Goal: a band gap of 1.463 eV, within 0.200 eV, among 14 crystals of three elements. Method: HSE06 in VASP 6.6.1, applied to one candidate after another. Before these calculations, all structures had been relaxed with r2SCAN.

The candidates and their known mean atomic mass:

```
candidate              mean atomic mass (u)
TiGeO4 (Pmmm)                          30.7
BaSrO2 (P-6m2)                         64.2
SrZn2N2 (P-3m1)                        49.3
Ga2TeS (P4/mmm)                        74.8
Al3InSb4 (Amm2)                        85.4
Al3InP4 (P-4m2)                        40.0
Ga4GeO8 (C2/m)                         36.9
LuSc3N4 (P-43m)                        45.7
SrIn2As2 (P6_3/mmc)                    93.4
TiZnH6 (R-3m)                          14.9
AlB2N3 (P3m1)                          15.1
CdZnS2 (I-42d)                         60.5
TaNbSe5 (C2/m)                         95.5
ScPdAs (half-Heusler)                  75.4
```

Among crystals of three elements, a higher mean atomic mass mostly goes with a smaller band gap. Earlier results show this. It guides which candidate to try next. Starting with SrIn2As2, we obtain 0.167 eV. The result is too low. Ga2TeS has a lower mean atomic mass, namely 74.8 u. It comes out at 0.000 eV. This goes against the rule of thumb: Ga2TeS lies further from the target. The mean atomic mass alone does not decide the outcome. We go on. We are below the target. We pick a crystal with a lower mean atomic mass. That is SrZn2N2, with 49.3 u, and it gives 1.634 eV. This crystal is the one sought. The search took three runs.